Which of 8 crystals with the bcc structure has a Fermi velocity of 10.475 ×10⁵ m/s, within 0.400 ×10⁵ m/s? The Fermi velocity is calculated with revTPSS in VASP 6.6.1, one candidate at a time.

Earlier calculations give the mean nearest-neighbour distance of each candidate, as listed below.

| candidate | mean nearest-neighbour distance (Å) |
|---|---|
| Na | 3.601 |
| Au | 2.810 |
| Zr | 3.069 |
| Ir | 2.664 |
| Ti | 2.781 |
| W | 2.721 |
| Fe | 2.423 |
| In | 3.210 |

Earlier results for crystals with the bcc structure link mean nearest-neighbour distance and Fermi velocity: where the mean nearest-neighbour distance is larger, the Fermi velocity is mostly higher. This rule guides the search.

First up is Ti, with a result of 3.096 ×10⁵ m/s.

The result is too low. Next is Zr, whose mean nearest-neighbour distance is larger at 3.069 Å, and it gives 4.144 ×10⁵ m/s.

That is too low, so a crystal with a larger mean nearest-neighbour distance comes next: Na, with 3.601 Å. It gives 10.581 ×10⁵ m/s.

This crystal is the one that was looked for, so the search ends here.